## Picking one of the crystals that contain scandium by its Debye temperature

Which of 12 crystals that contain scandium has a Debye temperature of 515.4 K, within 20.0 K? We calculate the Debye temperature with SevenNet-0 in SevenNet 0.13.0, one candidate at a time. For every candidate, the mean atomic mass is known in advance and listed below.

| candidate | structure | mean atomic mass (u) |
|---|---|---|
| Sc3Al2InN6 | P3m1 | 32 |
| Cs2Sc2SO3 | R-3m | 54 |
| Sr2ScNbO6 | P4/mmm | 41 |
| Ba2ScTaO6 | Amm2 | 60 |
| YScGa2O6 | P-3m1 | 37 |
| Sc3InN4 | P4/mmm | 38 |
| Lu5Sc3Te | P-62m | 126 |
| ScHO2 | Pnma | 19 |
| Sc3C2Br | P-3m1 | 40 |
| Sc2TaNbO8 | P2 | 41 |
| YSc2AlO6 | P-6m2 | 30 |
| ScIn3O6 | R32 | 49 |

When choosing among crystals that contain scandium, it helps that a higher mean atomic mass has mostly gone with a lower Debye temperature in earlier results for such crystals. We let this guide the search.

Our first calculation is for Sc2TaNbO8, with a result of 477.7 K.

The result is below the target. We therefore move to a lower mean atomic mass and try Sc3Al2InN6 (32 u), which gives 515.8 K.

This is the crystal that meets the target, found after two runs.